I search 10 crystals of space group R3m for a band gap of 0.642 eV ± 0.100 eV, calculating one candidate after another with r2SCAN+rVV10 in VASP 6.6.1. Structures had been relaxed with PBEsol prior to these runs. The mean atomic mass is already known for each candidate, as listed below.

```
candidate    mean atomic mass (u)
ZrCdSb2                       112
In2TeC                         92
SiGe                           50
GeSb2Te2Se2                   104
MnZnTe2                        94
ZrSi2N4                        29
ZrSiC2                         36
AlBN2                          16
GaInAsN                        68
TaSiC2                         58
```

Earlier results for crystals of space group R3m show that those with a higher mean atomic mass mostly have a smaller band gap. I use this to guide the choice. The search begins with GaInAsN, with a band gap of 0.000 eV. That is too low, so I turn to a crystal with a lower mean atomic mass: TaSiC2, at 58 u. It gives 0.000 eV. Below the target, so the next candidate should have a lower mean atomic mass. ZrSiC2, at 36 u, gives 1.240 eV. Drawing a straight line through the last two points, I expect the target at a mean atomic mass of roughly 47 u. I pick SiGe (50 u) and get 0.668 eV. It matches the target of 0.642 eV, and I stop after four runs.